We calculate the Young's modulus of 14 crystals of three elements one by one with PET-OMAD-S in UPET 0.3.1 until one reaches 197 GPa within 10 GPa. For each candidate, the volume per atom is already known from earlier calculations:

| candidate | structure | volume per atom (Å³) |
|---|---|---|
| Li6ZnCu | P-6m2 | 15.56 |
| NaInS2 | I-42d | 26.31 |
| Zr3WSi2 | Fmm2 | 17.41 |
| In5P3N2 | Imm2 | 20.85 |
| HfTa2C3 | P2_1/m | 11.30 |
| Hf4ZnSi | I422 | 18.54 |
| CaMgSi | P4/nmm | 22.71 |
| Al7As5P2 | R3m | 22.16 |
| ZrNbN2 | P-3m1 | 11.11 |
| GaAlAs2 | P-4m2 | 22.84 |
| Ir6Si2Ge | P-6 | 14.05 |
| V2SiGe | Pmmm | 13.28 |
| TaRuW2 | F-43m | 15.59 |
| Hg5Te4Se | I4/mmm | 26.30 |

For crystals of three elements, earlier results link a larger volume per atom to a mostly lower Young's modulus, and the search relies on this link.

We calculate GaAlAs2 first and obtain 92 GPa. The value falls short of the target, so we move to Hf4ZnSi, whose volume per atom of 18.54 Å³ is smaller. It gives 151 GPa. A straight line through the last two results crosses the target at a volume per atom near 15.19 Å³. We therefore calculate Li6ZnCu, whose volume per atom of 15.56 Å³ is closest, and get 28 GPa. For Li6ZnCu, the result departs from the target despite the rule of thumb. The volume per atom alone does not determine the outcome. To bring the result up, we take a crystal with a smaller volume per atom, namely ZrNbN2 at 11.11 Å³. Its result is 335 GPa. From a linear estimate through the last two results, the target lies at a volume per atom of about 13.11 Å³. The closest remaining crystal, V2SiGe (13.28 Å³), gives 191 GPa. With this value within the tolerance, the search has found its crystal after five runs.